Calculations with LDA in FLEUR determine which strain along [0001] under uniaxial stress brings the minimum direct gap of ScAl2GaO6 (P-3m1) to 3.353 eV, within 0.004 eV. The geometries had been relaxed with r2SCAN before the present calculations. For this search, runs are limited to -3, -1.5, 0, +1.5 and +3 %.

The search starts at -1.5 %, which gives 3.421 eV.

The result exceeds the target, and one run gives no direction. The second run, at +1.5 %, yields 3.382 eV.

The last two runs define a straight line that meets the target at about +3.7 %. At +3 %, the nearest setting available, the result is 3.353 eV.

This is within the tolerance of the target, and the search stops after three runs.